Calculations with r2SCAN in the unnamed code were used to find the pressure that brought the effective hole mass of LuSc2AlO6 (P-6m2) to 1.377 mₑ, within 0.008 mₑ. Only the settings 0, 1.5, 3 and 6 GPa were available for runs.

A first calculation at 0 GPa gave 1.308 mₑ.

The result of the first run, made at an end of the range of settings, was too low. That left only the settings on one side. 3 GPa was tried next and gave 1.380 mₑ. This result was close enough to the target of 1.377 mₑ, within the tolerance, and the search was finished.